Searching films that contain magnesium for a specified surface energy

The task is to find which of 13 films that contain magnesium has a surface energy of 0.90 J/m², within 0.09 J/m². The surface energy is calculated for one candidate at a time with PBEsol in the unnamed plane-wave code.

For each candidate, the mean nearest-neighbour distance from earlier calculations is given in the following table.

| candidate | crystal structure | film | mean nearest-neighbour distance (Å) |
|---|---|---|---|
| MgO(11-20) | P6_3/mmc | 7.0 Å | 1.983 |
| Mg2SbN3(110) | Cmc2_1 | 10.2 Å | 1.986 |
| Mg2CdSe3(010) | Cc | 19.0 Å | 2.558 |
| Mg2Zn2HgSe5(100) | I-4m2 | 8.3 Å | 2.461 |
| Mg4TeSe3(11-20) | R3m | 10.8 Å | 2.557 |
| MgSnAs2(11-20) | R3m | 4.3 Å | 2.530 |
| Mg4ZnO5(100) | C2/m | 17.2 Å | 2.025 |
| MgGeO3(10-11) | R-3 | 16.4 Å | 1.878 |
| Mg2ZnSi2(001) | P2/c | 6.7 Å | 2.574 |
| Mg2Ge(110) | antifluorite | 11.2 Å | 2.723 |
| Mg3Zn2O5(100) | C2/m | 12.9 Å | 2.007 |
| MgSc2N(10-10) | P6_3/mmc | 11.1 Å | 2.383 |
| Mg3Cd2O5(010) | Immm | 8.9 Å | 2.152 |

The selection relies on a trend seen in earlier results for films that contain magnesium: a larger mean nearest-neighbour distance mostly accompanies a lower surface energy.

MgSc2N(10-10) is calculated first. Its surface energy is 1.50 J/m². Since the value exceeds the target, the search moves to a larger mean nearest-neighbour distance and takes Mg2ZnSi2(001) (2.574 Å). Its result is 0.88 J/m². With this result the target of 0.90 J/m² is met within the tolerance, and the search among the crystals ends here.